We want to find, among 11 crystals of space group R3m, a crystal whose mean nearest-neighbour distance is 2.298 Å, allowing 0.010 Å. The mean nearest-neighbour distance is calculated for one candidate after another with SevenNet-l3i5 in SevenNet.

We already know the mean atomic mass of all candidates, as follows.

| candidate | mean atomic mass (u) |
|---|---|
| YSc2AlN4 | 32.7 |
| Al4AsP3 | 34.5 |
| Cs2RhI3Cl3 | 95.1 |
| AlNiPtIr | 118.2 |
| Mn2TeS | 67.4 |
| GdY2Fe9 | 69.8 |
| Zn3Cd2Te2S3 | 77.2 |
| CrCuS2 | 44.9 |
| Co2NiPtSi8 | 49.7 |
| GePb2C | 124.8 |
| Cu4Ag3Pt | 96.6 |

We are guided by earlier results for crystals of space group R3m, in which those with a higher mean atomic mass mostly show a larger mean nearest-neighbour distance.

We start with Zn3Cd2Te2S3, which gives 2.481 Å. The result exceeds the target. Next comes CrCuS2, with a lower mean atomic mass of 44.9 u, and it gives 2.294 Å. That matches the target of 2.298 Å, so this crystal is the one sought.